Using PBEsol in the unnamed code, runs at several settings of biaxial strain in the (010) plane are made until the maximum atomic spin moment of TaMnB2 (Amm2) lies within 0.007 μB of 1.720 μB. Only the following settings are available: -0.75, 0, +0.75 and +1.5 %.

At 0 %, the first run gives 1.625 μB. Since the value is too low and a single run gives no direction, a second run follows at +0.75 %, with 1.675 μB. By a linear estimate from the last two runs, the target lies near +1.42 %. The closest setting available, +1.5 %, gives 1.716 μB. That result is close enough to the target of 1.720 μB, and the search stops after three runs.